Our aim was to locate the biaxial strain in the (001) plane at which KMnP (P4/nmm) has a strain normal to the plane of −1.327 %, allowing a deviation of 0.200 %, and we did this through a series of PBE calculations in VASP 6.6.1. The calculations could only be carried out at -3, -1.5, +1.5 and +3 %, so the answer has to be read from these settings.

The search opened with a run at +1.5 %, which gave −0.967 %. Since a crystal that is stretched in a plane usually gets thinner across it, and the value found so far was too high, the search shifted to +3 %, where the result was −1.780 %. The settings +1.5 % and +3 % are neighbours, and the target of −1.327 % lies between their results, yet both miss it by more than the tolerance allows. The closest result came from +1.5 %, at −0.967 %, and a linear interpolation suggests the target would be reached at about +2.2 %.